Crystals of two elements screened for a given electronic permittivity

The question was which of 12 crystals of two elements would give an electronic permittivity of 2.152, with a tolerance of 0.080. Candidates were calculated one after the other with r2SCAN+D3(BJ)-ATM in the unnamed plane-wave code. The table below gives the band gap for each candidate, taken from calculations made earlier.

| candidate | structure | band gap (eV) |
|---|---|---|
| MoS2 | P6_3/mmc | 1.06 |
| AlN | wurtzite | 4.94 |
| Si3N4 | P31c | 5.35 |
| GeO2 | rutile | 2.58 |
| CaO | rock salt | 4.20 |
| SrO | rock salt | 3.80 |
| SnO2 | Pbcn | 2.13 |
| TiO2 | Fd-3m | 3.80 |
| SnO2 | I-42d | 2.91 |
| MgS | rock salt | 3.50 |
| LiCl | rock salt | 7.43 |
| SrF2 | fluorite | 7.64 |

Among crystals of two elements, earlier results indicated that the electronic permittivity was mostly lower where the band gap was larger. The search was guided by this.

The calculation for the first candidate, TiO2, gave 2.983.

The result was above the target, and we moved to a larger band gap with CaO (4.20 eV), which gave 3.526.

CaO did not follow the rule of thumb, and its result ended further from the target. The band gap therefore did not fully decide the outcome, and we carried on. Because the last result was too high, Si3N4, with a larger band gap of 5.35 eV, was calculated next and gave 4.010.

Against expectation from the rule of thumb, the value for Si3N4 moved away from the target, so other factors besides band gap played a part. The search was continued. Because the last result was too high, LiCl, with a larger band gap of 7.43 eV, was calculated next and gave 2.858.

Since the value was too high, the next candidate had a larger band gap. This was SrF2, with a band gap of 7.64 eV, and it gave 2.164.

This was the crystal we had been looking for, and the search ended there.